Goal: among 12 crystals that contain sodium, find one with a minimum direct gap of 3.2 eV within 0.1 eV. The minimum direct gap is computed with SCAN in VASP for one candidate after another. All structures used here had already been relaxed with r2SCAN.

The mean atomic mass is already known for every candidate and is listed below.

```
candidate,mean atomic mass (u)
NaTeHO4 (P2_1/c),30.80
NaAuBr2 (R-3m),94.94
NaLaZr2O6 (P4/mmm),44.03
K5NaSe3 (P-62m),50.60
K3NaCr2O8 (P-3m1),26.59
NaZn4As3 (P4/mmm),63.66
NaAgH2S2 (Pm),32.83
NaHO (P2_1/m),13.33
NaLaSn2O6 (P4/mmm),49.53
Rb5NaSe3 (P-62m),76.36
NaLaO2 (R-3m),48.47
NaIO4 (I4_1/a),35.65
```

Earlier results for crystals that contain sodium show that those with a higher mean atomic mass mostly have a smaller minimum direct gap. This relation guides the choice among the candidates. The first calculation, for NaAgH2S2, gives a minimum direct gap of 2.0 eV. Since the result is below the target, I picked a crystal with a lower mean atomic mass: NaHO, at 13.33 u. It gives 3.6 eV. A straight line through the last two results puts the target at a mean atomic mass of about 18.20 u. Of the remaining candidates, K3NaCr2O8 comes nearest (26.59 u), and it gives 3.2 eV. This crystal meets the criterion, so I stopped after three runs.